Calculations with PBE in VASP are used to find the biaxial strain in the (010) plane at which the mean nearest-neighbour distance of Al2Ga2SbAs3 (Cm) comes to 2.514 Å, within 0.002 Å. The runs are limited to 0, +0.75, +1.5 and +2.25 %, and no other settings can be calculated.

A first run was made at +0.75 %, giving 2.519 Å. The result so far is too high. Given that stretching a crystal usually moves its atoms apart, the appropriate next setting is 0 %, and the value obtained with it is 2.507 Å. The target of 2.514 Å lies between the results for 0 % and +0.75 %, which are neighbouring settings, but neither result is within the tolerance. The closest result, 2.519 Å, is obtained with +0.75 %. A straight line between the two results reaches the target at about +0.44 %.